We seek the biaxial strain in the (001) plane at which GdAl8Fe4 (I4/mmm) has a volume per atom of 14.048 Å³. A deviation of 0.030 Å³ is accepted. The volume per atom is calculated with PBEsol, using the unnamed plane-wave code. Only the settings -2.4, -1.6, -0.8 and 0 % can be computed. Values between them are not available.

At -1.6 %, the starting point, the value is 13.884 Å³. The current value is too low. We recall that stretching a crystal usually gives it more volume. This points to 0 % as the next setting, and the calculation gives 14.245 Å³. A straight line through the two latest results suggests about -0.87 %. Since -0.8 % is the nearest setting, we run there. It gives 14.063 Å³. This lies within the tolerance of the target, so the search ends.